### Search among crystals of four elements by Debye temperature

Calculations with PET-MAD-S 1.6 in UPET 0.3.1, done for one candidate at a time, are used to find which of 11 crystals of four elements has a Debye temperature of 490.4 K, within 20.0 K.

The table below lists the mean nearest-neighbour distance of each candidate, taken from earlier calculations.

| candidate | mean nearest-neighbour distance (Å) |
|---|---|
| Sc3GaIn2N6 (P2/m) | 2.231 |
| Ti3Nb2V2N7 (R3m) | 2.099 |
| Al3B2Sb3As2 (R3m) | 2.367 |
| GaIn6Sb2As5 (R3m) | 2.630 |
| K2Ge2SbP (P3m1) | 2.844 |
| Pd4Sb4TeSe3 (R3) | 2.659 |
| CdHg2Te2Se (P3m1) | 2.758 |
| Al2GaIn2P5 (R3m) | 2.400 |
| K2ZnSiSe4 (I-4) | 2.562 |
| ZrTa2MoSi2 (Fmm2) | 2.607 |
| NaScAg2As2 (P-62m) | 2.748 |

Among crystals of four elements, a larger mean nearest-neighbour distance has mostly gone with a lower Debye temperature in earlier results, and the search uses this as a guide.

A first calculation, for GaIn6Sb2As5, yields a Debye temperature of 224.3 K. Too low. Moving to a smaller mean nearest-neighbour distance, the next choice is Sc3GaIn2N6 (2.231 Å), which yields 618.2 K. According to a straight line through the last two results, the target corresponds to a mean nearest-neighbour distance near 2.360 Å. Al3B2Sb3As2, whose mean nearest-neighbour distance of 2.367 Å is closest among those left, yields 348.2 K. After three runs, the search ends without a match. The results and the guiding rule place the mean nearest-neighbour distance of the wanted crystal between 2.231 Å and 2.367 Å, but no candidate not yet tried lies in that interval. Closest result: Sc3GaIn2N6, with 618.2 K.